This section determines, by PBE+rVV10L calculations in VASP 6.6.1, the pressure for which the volume per atom of Ga3Sb2P (P3m1) is 25.7 Å³, within 0.1 Å³. The setting can take only the values 0, 1.5, 3 and 4.5 GPa, and no others are available for calculation.

The search begins at 0 GPa, where the result is 26.4 Å³. At this stage the result was too high. It is known that pressure lowers the volume per atom. Accordingly, the search moved to 3 GPa, where the calculated value was 25.2 Å³. The straight line through the two most recent points crosses the target at about 1.7 GPa. A run at 1.5 GPa, the nearest available setting, gives 25.7 Å³. This satisfies the tolerance. In total the search comprised three runs.